### On the biaxial strain in the (010) plane required for a prescribed mean nearest-neighbour distance of Ta2PN2Cl (Pc)

The aim is to identify the biaxial strain in the (010) plane for which Ta2PN2Cl (Pc) exhibits a mean nearest-neighbour distance of 2.2214 Å within 0.0007 Å. The calculations employ PBE as implemented in VASP. The set of settings at which runs were possible comprises -2, -1, 0, +1 and +2 % and no others.

An initial calculation at 0 % yields 2.2233 Å.

The current value is too high. As stretching a crystal usually moves its atoms apart, the appropriate next setting is -1 %, for which the calculation returned 2.2199 Å.

Although -1 % and 0 % are neighbouring settings whose results enclose the target of 2.2214 Å, both remain outside the tolerance. The search therefore ends without a match. The closest result, 2.2199 Å, belongs to -1 %, and interpolation suggests that the target would be reached at about -0.6 %.